# Density of ScPb2SbO6 (P4/mmm) as a function of biaxial strain in the (100) plane

The aim of this series of runs is to find the biaxial strain in the (100) plane at which the density of ScPb2SbO6 (P4/mmm) reaches 7.88 g/cm³, within 0.02 g/cm³. Each run is a MACE-MPA-0 calculation in MACE. The settings available for runs are 0, +1.2, +2.4 and +3.6 %, and each run uses exactly one of them.

The initial run is made at 0 % and gives 8.13 g/cm³.

The value so far was too high, and since stretching a crystal usually lowers its density, the search moved to +2.4 %, which gave 7.89 g/cm³. This is within the tolerance of the target, so the search ended here after two runs.